Which of these 14 crystals of four elements reaches a mean nearest-neighbour distance of 2.484 Å within 0.030 Å? Running them in turn with r2SCAN in VASP.

Known mean atomic mass for each candidate:

```
candidate     structure  mean atomic mass (u)
HfTaNb2C4           R3m                 74.16
In4CdAs4S           R3m                 90.34
TaNbAl2O8          Cmmm                 37.98
ZrHfSi2O8          C222                 37.82
In2Ag2Au3Sb3         Pm                140.16
NaSrIn3P4         P-43m                 64.33
BaCaSn2O6         Fm-3m                 51.08
TiTaSiGe           Pmm2                 82.38
Mn4Co8PbSb3       Pm-3m                 78.98
CdCu2GeS4          Aem2                 55.05
Mg3CdSe2S2           Cm                 50.92
Zn3Hg2Se4S          R3m                 94.53
Al2CdSO3           R-3m                 35.20
Si7Ge2SnC2           Cm                 40.38
```

We pick using a trend seen before in crystals of four elements. Those with a higher mean atomic mass mostly have a larger mean nearest-neighbour distance. The trend is not assumed beyond crystals of four elements.

1. First candidate: In4CdAs4S. Mean nearest-neighbour distance: 2.602 Å.
2. Too high. Next comes Mn4Co8PbSb3, whose mean atomic mass is lower at 78.98 u. Its result is 2.570 Å.
3. Linear estimate: mean atomic mass near 48.45 u. Nearest remaining candidate is Mg3CdSe2S2, at 50.92 u. Got 2.489 Å.

This is the crystal we were looking for. The search ends.